Calculations with LDA in VASP, one candidate at a time, should find which of 12 crystals of space group R3m has a minimum direct gap of 2.69 eV within 0.10 eV.

Earlier calculations provide the following values of the mean nearest-neighbour distance for the candidates.

| candidate | mean nearest-neighbour distance (Å) |
|---|---|
| MgZn3PbS5 | 2.365 |
| ZrSiC2 | 1.961 |
| Si4GeC5 | 1.883 |
| Hf2AgIrSn2 | 2.675 |
| Pb4Te2SeS | 3.055 |
| Al3BAs4 | 2.298 |
| ScZnAlO4 | 1.908 |
| PbSnS2 | 2.632 |
| GeSnTe2 | 2.962 |
| Pb3AsPO8 | 1.804 |
| Y2AlGa2N5 | 2.191 |
| ScNbCo2Bi2 | 2.544 |

Earlier results for crystals of space group R3m guide the search. In these crystals, the minimum direct gap is mostly smaller when the mean nearest-neighbour distance is larger.

We begin with Pb3AsPO8 and obtain 3.19 eV. Since the value is too high, we choose ZrSiC2, with a larger mean nearest-neighbour distance of 1.961 Å. The calculation gives 0.94 eV. A linear estimate from the last two results points to a mean nearest-neighbour distance near 1.839 Å. The closest remaining candidate is Si4GeC5 (1.883 Å), which yields 2.65 eV. The crystal thus fulfils the condition, and the search ends after three runs.